Target for V2C (CdI2 type): a lattice parameter a of 2.868 Å, within 0.009 Å. I change the share of V replaced by Mo and calculate each setting with OFR2 in VASP. I can only run the calculations at 0, 25, 50, 87.5 and 100 %.

First setting tried: 50 %. Result: 2.971 Å. Too high. With a single point I cannot tell the direction, so I tried 87.5 % as well and got 3.030 Å. Further from the target than before. On the other side, 25 % gives 2.922 Å. The last step went the right way but not far enough, so I went further, to 0 %. It gives 2.871 Å. This is within tolerance, so the search ends after four runs.